The question for this part of the work was at what strain along [1-100] under uniaxial stress the transverse strain of TiCoNiSi6 (P3m1) comes to -0.295 %, within 0.070 %. We answered it with PBEsol calculations in VASP 6.6.1. The set of settings we were able to run comprises -2, -1, +1 and +2 % and nothing else.

At -2 %, the first calculation returned 0.656 %.

Since a crystal that is stretched in one direction usually shrinks across it, and the value found so far was too high, the search shifted to +1 %, where the result was -0.340 %. This lies within the tolerance, so the search ended here after two runs.